Determination of the pressure at which MnS (NiAs type) attains a prescribed lattice parameter a

The aim is to find the pressure that brings the lattice parameter a of MnS (NiAs type) to 3.18 Å, within 0.01 Å. This is done by a sequence of calculations with PBEsol in Quantum ESPRESSO. The settings open to calculation are restricted to 2.5, 5, 7.5 and 10 GPa.

The search is begun at 7.5 GPa, where 3.20 Å is obtained.

Because the current result is too high and pressure usually shortens the lattice parameters, the search proceeds to 10 GPa. The value found there is 3.18 Å. This value lies within the tolerance of the target, so the search is concluded after two runs.